### Screening crystals of space group P4/mmm that contain carbon by Fermi velocity

For 14 crystals of space group P4/mmm that contain carbon, a Fermi velocity of 8.47 ×10⁵ m/s is sought, within 0.20 ×10⁵ m/s. One candidate at a time is calculated, using PBE in FLEUR MaX-R8.1.

The candidates are listed below, with their known mean atomic mass.

```
candidate  mean atomic mass (u)
Sc2CN                        29
Cr2CN                        33
HfVCN                        64
V2BC                         31
NbCrCN                       43
TaNbC2                       74
HfTiC2                       63
HfSiCN                       58
V2CO                         32
NbVC2                        42
TaWC2                        97
HfTaC2                       96
ZrInCN                       58
TiNbCN                       42
```

Earlier results are available for crystals of space group P4/mmm that contain carbon. They show that those with a higher mean atomic mass mostly have a higher Fermi velocity, and the candidates are chosen accordingly.

First, ZrInCN is calculated. The result is 7.30 ×10⁵ m/s. This is too low. So a crystal with a higher mean atomic mass is taken next: TaNbC2, with 74 u. It gives 8.48 ×10⁵ m/s. This is the crystal that was looked for, and the search ends.